Goal: find the biaxial strain in the (100) plane that brings the density of Al4CuRu (Cmmm) to 5.326 g/cm³, give or take 0.004 g/cm³. Method: optB88-vdW, code: CP2K. The setup allows runs at -1.5, -1, -0.5 and 0 % and at nothing in between.

We start at 0 % and get 5.241 g/cm³. The value so far is too low. Since stretching a crystal usually lowers its density, the next setting to try is -1 %, which gives 5.298 g/cm³.

Drawing a straight line through the last two points puts the target near -1.49 %. So we go to -1.5 %, which gives 5.326 g/cm³. The run at -1.5 % gives 5.326 g/cm³, within tolerance. We needed three runs to get there.